Which of these 10 crystals that contain antimony has an estimated Vickers hardness of 5.3 GPa? We accept anything within 0.1 GPa and check candidates one by one with PET-OMAD-S calculations in UPET. From earlier calculations, we already know the mean nearest-neighbour distance of each candidate:

\begin{tabular}{lrr}
\hline
candidate & structure & mean nearest-neighbour distance (Å) \\
\hline
Al2InSb3 & Imm2 & 2.687 \\
AlIn3Sb4 & P-43m & 2.735 \\
Al2SbP & R3m & 2.447 \\
Al3Ga2InSb6 & P1 & 2.661 \\
Al3Ga3Sb2P4 & Cm & 2.401 \\
Ga2In2SbP3 & Cmm2 & 2.464 \\
AlGaSbAs & I2\_12\_12\_1 & 2.513 \\
Al4SbAs2P & R3m & 2.452 \\
Ga4SbAs2N & Pmm2 & 2.322 \\
Al3Ga3Sb2As3P & Cm & 2.448 \\
\hline
\end{tabular}

Earlier results for crystals that contain antimony show that those with a larger mean nearest-neighbour distance mostly have a lower estimated Vickers hardness, and we use this to guide the choice.

We start with Al2SbP, and its estimated Vickers hardness comes out as 4.6 GPa.

As the result falls short of the target, Ga4SbAs2N, with a smaller mean nearest-neighbour distance of 2.322 Å, is calculated next and gives 5.3 GPa.

This is the crystal we were looking for, so the search ends here.